For ZrTiSi2 (Pmn2_1), the volume per atom should reach 16.569 Å³, within 0.020 Å³. The task is to find the strain along [100] under uniaxial stress at which this happens. Each run is a PBE calculation in VASP. The calculations can only be done at -3, -1.5, 0, +1.5 and +3 %.

The first calculation is at 0 %. The result is 16.353 Å³.

So far the result is too low. Since stretching a crystal usually gives it more volume, the next setting should be +3 %. The run with +3 % gives 16.567 Å³.

This is within the tolerance. The search is complete.